AuW (CsCl type): finding the thickness of a film with (110) faces that gives the wanted mean nearest-neighbour distance

To find the thickness of a film with (110) faces at which the mean nearest-neighbour distance of AuW (CsCl type) comes to 2.7297 Å, give or take 0.0030 Å, I did a series of PBEsol runs in Quantum ESPRESSO. The only settings available for runs are 4.5, 9, 13.6 and 18.1 Å.

At 13.6 Å the result is 2.7383 Å. The result is too high. I made a second run at 9 Å to find the direction, and it gives 2.7313 Å. Done: 9 Å gives 2.7313 Å, which is within tolerance, after two runs in total.